KLaO2 (P6_3/mmc): pressure required for a specified mean nearest-neighbour distance

The task is to find the pressure at which the mean nearest-neighbour distance of KLaO2 (P6_3/mmc) reaches 2.436 Å, within 0.001 Å. Each run is a PBEsol calculation in VASP. Runs are available only at the following settings: 0, 0.5, 1 and 1.5 GPa.

The search starts at 0 GPa, where the result is 2.441 Å.

The current value is too high. Since pressure usually brings the atoms closer together, the next run uses 1 GPa, which gives 2.430 Å.

From the last two runs, a linear estimate places the target at about 0.45 GPa. At 0.5 GPa, the nearest setting available, the result is 2.436 Å.

The result matches the target 2.436 Å within the tolerance, so no further runs are needed.